Search over thickness of a film with (11-20) faces for a target ionisation energy of Zn2Hg2TeSe2S (R3m)

It is to be determined at which thickness of a film with (11-20) faces the ionisation energy of Zn2Hg2TeSe2S (R3m) is 5.412 eV, with a tolerance of 0.010 eV. PBE calculations in the unnamed plane-wave code are used for this. Calculations can be carried out only at the following settings: 4.3, 6.4, 8.6 and 10.7 Å.

A first run was made at 4.3 Å, giving 5.604 eV.
Since the first run, at an extreme setting, gave a value that was too high, the settings on one side only are left. The next run is made with 6.4 Å, giving 5.510 eV.
The next run was made further along, at 8.6 Å, because the last step had not gone far enough. It gave 5.509 eV.
The direction of the last step was correct, but it did not go far enough. At 10.7 Å, further on, 5.410 eV was obtained.
The result lies within the tolerance of the target, and no further runs are made. In total, four runs were required.